## Tuning the electron affinity of Cs2TiIBrCl4 (I4mm) by thickness of a film with (100) faces

This memo reports a search for the thickness of a film with (100) faces at which Cs2TiIBrCl4 (I4mm) has an electron affinity of 4.93 eV, to within 0.01 eV. All runs use LDA in the unnamed code. Only the following settings can be checked: 3.7, 7.4, 11.1 and 14.8 Å.

Starting at 14.8 Å yields 5.04 eV. Too high at the extreme setting means every candidate left lies on one side of it. The next run uses 11.1 Å and returns 4.99 eV. Not far enough yet. At 3.7 Å, one step further, the result is 4.76 eV. The target lies between the results at 3.7 Å and 11.1 Å, so 7.4 Å, between the two, is next. It gives 4.93 eV. That is within tolerance of the target, so the search stops here.